For Bi2Te2Se (single layer), the biaxial strain in its plane giving a minimum direct gap of 1.453 eV within 0.010 eV is located with r2SCAN+D3(BJ) calculations in VASP 6.6.1. Only -2, -1, 0, +1 and +2 % are supported as settings for new runs.

Starting at 0 %, the result is 1.474 eV.
The value is too high. To find which way to go, a run at +1 % is made, giving 1.418 eV.
The search ends without a match. The results for 0 % and +1 %, which are adjacent settings, bracket 1.453 eV, yet both fall outside the tolerance. 0 % comes closest, at 1.474 eV. Linear interpolation places the target at roughly +0.4 %.